Goal: a minimum direct gap of 7.57 eV (within 0.01 eV) for SiO2 (C2/c), to be reached by adjusting the strain along [010] under uniaxial stress. All runs used HSE06 in VASP. Geometry: relaxed with PBEsol prior to the calculations recorded here. The runs were limited to -4.5, -3, -1.5 and 0 %. No other settings were possible.

The series began at 0 %, with a result of 7.47 eV. The first run had used a setting at one end of the range, and its result was too low. Only settings on one side were left, so −3 % came next. It gave 7.57 eV. This result was close enough to the target of 7.57 eV, within the tolerance, and the search was finished.